The target is a volume per atom of 37.3 Å³, with a tolerance of 0.5 Å³, and the candidates are 13 crystals of space group Cmcm. Their volume per atom is calculated one by one with r2SCAN in VASP. The known values of the mean atomic mass for the candidates are collected in the following table.

```
candidate  mean atomic mass (u)
NiCN2                      24.7
BaCuO2                     58.2
YRe2GeC                   109.2
MgHf2O5                    57.7
MgAl2                      26.1
BaAsF                      77.1
AgCl                       71.7
SrBi                      148.3
SrLuCuS3                   70.4
KTaO3                      53.6
VPO4                       24.3
NaBF4                      18.3
CaTeO4                     38.6
```

Earlier results for crystals of space group Cmcm indicate that a higher mean atomic mass mostly goes together with a larger volume per atom. The choice of candidates was based on this.

As a starting point, MgAl2 is calculated, giving a volume per atom of 17.8 Å³. As this is below the target, the next candidate is YRe2GeC, whose mean atomic mass of 109.2 u is higher. Its calculation yields 16.1 Å³. For YRe2GeC, the value moved away from the target rather than towards it. The mean atomic mass therefore does not determine the outcome on its own, and the search goes on. Since the result lies below the target, the next candidate should have a higher mean atomic mass. This is SrBi, with 148.3 u, and its calculation gives 37.3 Å³. With this result the search is complete: this crystal is the one that was looked for, and it took three runs to find it.